We look among 9 crystals of space group I4_1/amd for one whose density is 1.5 g/cm³, to within 0.3 g/cm³. Each candidate is calculated separately with PBEsol in the unnamed code.

For each candidate we already have the mean atomic mass:

| candidate | mean atomic mass (u) |
|---|---|
| Co | 58.9 |
| ZrO2 | 41.1 |
| C | 12.0 |
| Cd | 112.4 |
| Be | 9.0 |
| Os | 190.2 |
| FeB | 33.3 |
| HfSiO4 | 45.1 |
| Rb | 85.5 |

The choice is guided by earlier results for crystals of space group I4_1/amd, in which a higher mean atomic mass mostly meant a higher density.

We start with HfSiO4, which gives 7.0 g/cm³.

The result is above the target, so we move to a lower mean atomic mass. Be has 9.0 u and gives 1.6 g/cm³.

That settles it. This crystal is the one looked for.